**Searching among films that contain germanium for a wanted work function**

Target: a work function of 4.5 eV, with a tolerance of 0.1 eV. Candidates: 10 films that contain germanium. Each is calculated in turn with r2SCAN in GPAW 26.7.0.

For each candidate, the mean nearest-neighbour distance from earlier calculations is listed here.

| candidate | crystal structure | film | mean nearest-neighbour distance (Å) |
|---|---|---|---|
| Ti2SiGe(100) | Pmn2_1 | 9.2 Å | 2.50 |
| NaAlGe(100) | P4/nmm | 6.2 Å | 2.74 |
| Ge5C(11-20) | P3m1 | 5.7 Å | 2.20 |
| Si2GeC5(010) | Cm | 4.5 Å | 1.65 |
| Mo2Si3Ge(010) | Amm2 | 9.1 Å | 2.54 |
| W2Si3Ge(010) | Amm2 | 4.6 Å | 2.54 |
| WMoSi3Ge(010) | Amm2 | 9.1 Å | 2.53 |
| SrGe2(11-20) | CdI2 type | 10.3 Å | 2.76 |
| HfTa2Ge6(001) | C222 | 6.8 Å | 2.66 |
| RuGe(110) | CsCl type | 8.5 Å | 2.56 |

Among films that contain germanium, a larger mean nearest-neighbour distance has mostly gone with a smaller work function in earlier results, and this guides which candidate we try. For RuGe(110), the first crystal calculated, the work function is 4.7 eV. That result is too high, so a crystal with a larger mean nearest-neighbour distance comes next: HfTa2Ge6(001), whose mean nearest-neighbour distance is 2.66 Å. It gives 4.5 eV. This is the crystal we were looking for, so the search ends here.